**The density of NiRu (R-3m) as a function of the biaxial strain in the (0001) plane**

Our aim is a density of 10.816 g/cm³ for NiRu (R-3m), within 0.020 g/cm³, by choosing the biaxial strain in the (0001) plane. We find the right setting through PET-MAD-S 1.6 calculations done with UPET. For this question, results are available only for -0.75, 0, +0.75 and +1.5 %.

We start with 0 % and obtain 10.951 g/cm³. We know that stretching a crystal usually lowers its density. With the current value too high, this points to +0.75 % as the next setting, and the run there gives 10.829 g/cm³. The result is within the tolerance of the target value, so no further runs are needed. In total the search took two runs.